At which biaxial strain in the (001) plane does the mean nearest-neighbour distance of FeCoNiPt (Pmmm) come to 2.6080 Å, within 0.0040 Å? This question is addressed by PET-OMat-S calculations performed with UPET 0.3.1. Runs are available exclusively at -2, -1, 0, +1 and +2 %, and no intermediate settings were examined.

At −1 %, the first run returns 2.5453 Å. The present value is too low. Because stretching a crystal usually moves its atoms apart, the appropriate next setting is +1 %, and this yields 2.5967 Å. Although the last step approached the target, it fell short, so a run further on, at +2 %, is made. This yields 2.6075 Å. Agreement with 2.6080 Å is thus achieved within the tolerance, concluding the search after three runs.

The table below collects every run reported here, in the sequence in which it was performed.

```
strain (%)  mean nearest-neighbour distance (Å)
−1                                       2.5453
1                                        2.5967
2                                        2.6075
```